To find which of 15 nitrogen-doped crystals reaches a substitution energy of 2.0 eV within 0.2 eV, we ran PBEsol calculations in Quantum ESPRESSO, one candidate at a time.

The change in volume per atom of each candidate was already known from earlier calculations and is listed below.

| candidate | crystal structure | defect | change in volume (%) |
|---|---|---|---|
| ZnO | P4_2/mnm | N-doped, cell of 32 atoms | -0.188 |
| Ga2InAsP2 | P3m1 | N-doped, cell of 24 atoms | -3.954 |
| LaTa3O9 | C2/m | N-doped, cell of 26 atoms | 0.795 |
| Mg5ZnO6 | C2/m | N-doped, cell of 24 atoms | 0.664 |
| Li3ClO | Pm-3m | N-doped, cell of 40 atoms | 1.399 |
| YClO | P4/nmm | N-doped, cell of 24 atoms | 0.882 |
| LaO | rock salt | N-doped, cell of 32 atoms | 0.552 |
| TiSi3O8 | Immm | N-doped, cell of 36 atoms | 0.697 |
| Nb4C3 | R-3m | N-doped, cell of 28 atoms | -0.180 |
| YTaO4 | P2_1 | N-doped, cell of 24 atoms | 1.123 |
| IrRuO4 | Cmmm | N-doped, −1.5% biaxial strain in the (100) plane, cell of 24 atoms | 0.084 |
| C | diamond | N-doped, +0.5% biaxial strain in the (111) plane, cell of 32 atoms | 0.057 |
| InCu7O4 | P2/m | N-doped, cell of 24 atoms | -1.314 |
| RbLaTiO4 | I4mm | N-doped, cell of 35 atoms | 0.357 |
| Li2MgSi | P-43m | N-doped, cell of 32 atoms | -1.954 |

For nitrogen-doped crystals, earlier results indicated that the substitution energy is mostly higher where the change in volume per atom is larger. The choice was guided by this.

First calculated was N-doped TiSi3O8, with a substitution energy of 4.8 eV. This was too high, so a crystal with a smaller change in volume per atom came next: N-doped ZnO, whose change in volume per atom is -0.188 %. It gave 4.4 eV. Since the result was too high, we chose N-doped Li2MgSi, with a smaller change in volume per atom (-1.954 %). Its result was 0.9 eV. Joining the last two results by a straight line gave a change in volume per atom of about -1.399 %. We took N-doped InCu7O4, the nearest remaining candidate at -1.314 %, and got 1.9 eV. That matched the target of 2.0 eV, and no further crystals were checked.